The question here is which biaxial strain in the (010) plane brings the mean nearest-neighbour distance of NiPdGe2 (P2_1/m) to 2.3981 Å within 0.0010 Å, and we address it with PET-OMAD-S in UPET. Because the runs could be performed only at 0, +1.5, +3 and +4.5 %, the search for the wanted value is restricted to these settings.

We begin at +4.5 %, which yields 2.4091 Å.

The value so far was too high. Because stretching a crystal usually moves its atoms apart, the next run used +3 %, which gave 2.4023 Å.

A straight line through the last two runs reaches the target at about +2.1 %. The nearest available setting is +1.5 %, which gives 2.3955 Å.

Although the results for the adjacent settings +1.5 % and +3 % enclose the target of 2.3981 Å, both lie outside the tolerance, so the search found no suitable setting. The closest is +1.5 %, with 2.3955 Å, and a straight-line estimate puts the crossing at about +2.1 %.